For NbN (NiAs type), the question was at which biaxial strain in the (0001) plane its density would equal 8.643 g/cm³, within 0.020 g/cm³. It was answered with PBEsol calculations run in the unnamed plane-wave code. The settings open to the runs were limited to -2, -1, 0, +1 and +2 %.

At 0 %, the first result was 8.505 g/cm³. At this point the result was too low. It is known that stretching a crystal usually lowers its density, so the search moved to -2 %. This gave 8.760 g/cm³. The straight line through the two latest points met the target at about -1.1 %. At -1 %, the nearest available setting, the result was 8.632 g/cm³. That value was close enough to 8.643 g/cm³, and the search stopped there, having taken three runs.

The table below gives the full list of runs described above, ordered as they were made.

\begin{tabular}{lr}
\hline
strain (\%) & density (g/cm³) \\
\hline
0 & 8.505 \\
-2 & 8.760 \\
-1 & 8.632 \\
\hline
\end{tabular}